Our aim is a minimum direct gap of 1.670 eV for Zn3HgS4 (P3m1), within 0.030 eV, by choosing the thickness of a film with (11-20) faces. We find the right setting through PBEsol calculations done with the unnamed plane-wave code. Keep in mind that runs are possible at 3.9, 5.8, 7.7 and 9.6 Å and at no other settings.

Our starting point is 5.8 Å. There the result is 2.102 eV.
This is too high, and a single run does not tell us which way to go, so we make a second run at 3.9 Å. It gives 2.355 eV.
We moved the wrong way, and the next run is at 7.7 Å, on the other side. It yields 1.906 eV.
The last step went the right way but not far enough, so we go further, to 9.6 Å. This gives 1.689 eV.
The result is within the tolerance of the target value, so no further runs are needed. In total the search took four runs.